# Looking through films that contain arsenic for the right work function

My goal was to find, among 13 films that contain arsenic, one whose work function comes to 4.812 eV within 0.060 eV. I ran PBEsol calculations in GPAW for one candidate at a time.

Earlier calculations give the mean nearest-neighbour distance for each candidate, as follows:

| candidate | crystal structure | film | mean nearest-neighbour distance (Å) |
|---|---|---|---|
| NbAs(100) | I4_1md | 6.9 Å | 2.541 |
| Li3As(111) | Cu3Au type | 11.4 Å | 2.711 |
| SrNiCuAs2(100) | I-4m2 | 4.1 Å | 2.456 |
| Ga2SbAs(11-20) | R3m | 6.3 Å | 2.507 |
| AlB2AsP2(010) | Imm2 | 5.2 Å | 2.071 |
| Ta3BiAs2P3(100) | – | 12 Å, Bi at the surface | 2.568 |
| SrNi2As2(101) | – | 8 Å, As at the surface | 2.432 |
| KCo2SbAs(100) | I4mm | 5.7 Å | 2.499 |
| SrAs(10-10) | P-62m | 14.3 Å | 2.814 |
| CdSnAs2(11-20) | R-3m | 7.9 Å | 2.706 |
| Co2AsI(11-20) | P-6m2 | 5.4 Å | 2.326 |
| Mn2BiAs(11-20) | P-6m2 | 3.8 Å | 2.468 |
| CoAs2(001) | P2_1/c | 8.0 Å | 2.260 |

From what we already know about films that contain arsenic, a smaller work function usually comes with a larger mean nearest-neighbour distance. That guided the next pick.

I started with SrNi2As2(101), whose work function came out at 4.429 eV.

Too low. Next I took Co2AsI(11-20), whose mean nearest-neighbour distance is smaller (2.326 Å), and got 4.796 eV.

So this one fits, and I did not need to look further.